### Finding the biaxial strain in the (110) plane at which AlAs (zinc blende) reaches a target volume per atom

The volume per atom of AlAs (zinc blende) is to reach 21.5 Å³, within 0.1 Å³, by a suitable choice of biaxial strain in the (110) plane. Calculations with LDA in CP2K find it. Only the settings -4.5, -3, -1.5 and 0 % can be used for runs.

Run 1, at 0 %, gives 22.3 Å³. So far the result is too high, and stretching a crystal usually gives it more volume. This points to −1.5 %, which gives 21.9 Å³. By a straight line through the last two runs, the target lies at about −3.0 %. Running −3 %, the closest available, yields 21.4 Å³. Close enough to 21.5 Å³, within the tolerance. Done.